Goal: find the biaxial strain in the (0001) plane at which LiInTe2 (P3m1) has a volume per atom of 32.17 Å³ within 0.06 Å³, using PBEsol calculations in VASP 6.6.1. Sampling is restricted to 0, +0.75, +1.5 and +2.25 %, with nothing in between.

A first calculation at +2.25 % returns 32.88 Å³. So far the result is too high. Because stretching a crystal usually gives it more volume, the search turns to +1.5 %. The run there gives 32.58 Å³.

From the last two results, a straight line suggests roughly +0.48 %. The nearest choice is +0.75 %, which gives 32.28 Å³. Moving further in the same direction, a run at 0 % yields 31.99 Å³. Outcome: no setting qualifies. The target, 32.17 Å³, sits between the results for the adjacent settings 0 % and +0.75 %, and both miss the tolerance. Best is +0.75 %, at 32.28 Å³. A linear estimate places the target near +0.47 %.

Run log, in chronological order:

| strain (%) | volume per atom (Å³) |
|---|---|
| 2.25 | 32.88 |
| 1.5 | 32.58 |
| 0.75 | 32.28 |
| 0 | 31.99 |